For Si5Ge4PbC2 (Cm), the biaxial strain in the (001) plane is sought at which the density equals 4.83 g/cm³ to within 0.01 g/cm³. The calculations employ PBEsol and were run in VASP. Calculations can be carried out only at the following settings: 0, +0.5, +1 and +1.5 %.

The initial run was made at 0 % and produced 4.95 g/cm³. Because stretching a crystal usually lowers its density, a value that is too high indicates which side of the range to pursue. The run at +1 % was chosen on that basis and yields 4.88 g/cm³.

On a straight-line estimate through the last two results, the target lies at about +1.71 %. The next run was therefore made at +1.5 %, the nearest possible setting, and gave 4.84 g/cm³. The tolerance is met, and the search is accordingly closed.

The following table records each of these runs in the sequence in which it was performed.

```
strain (%)  density (g/cm³)
0                      4.95
1                      4.88
1.5                    4.84
```